Calculations with PET-OMAD-S in UPET are made one candidate at a time, to find which of 11 crystals that contain rubidium has a volume per atom of 20.0 Å³, within 1.0 Å³. Each candidate comes with a known mean atomic mass, shown in the following table.

```
candidate,mean atomic mass (u)
RbLiH2 (P4/mmm),23.6
Rb2Se (antifluorite),83.3
Rb2MoO4 (C2/m),47.3
RbI (rock salt),106.2
Rb2InCuCl6 (Fm-3m),56.2
Rb6BrCl5 (Cmmm),64.2
Rb2NbSbO6 (Fm-3m),48.2
CsRbCu2S4 (C2/m),59.2
Rb2NiF6 (Fm-3m),38.2
RbK3I4 (Pm-3m),88.8
CsRbSnI4Br2 (I-4m2),111.6
```

For crystals that contain rubidium, earlier calculations suggest that the volume per atom is mostly larger when the mean atomic mass is higher. The choice of candidates follows that trend.

1. First up is CsRbSnI4Br2, with a result of 39.8 Å³.
2. Too high, then. Next is Rb6BrCl5, whose mean atomic mass of 64.2 u is lower, and it yields 30.1 Å³.
3. Above the target, then. Next in line is Rb2NiF6, chosen for its lower mean atomic mass of 38.2 u, and it gives 16.7 Å³.
4. By a linear estimate from the last two results, the target lies near a mean atomic mass of 44.6 u. The closest remaining candidate is Rb2MoO4, at 47.3 u, which yields 20.0 Å³.

That matches the target of 20.0 Å³, so this crystal is the one sought.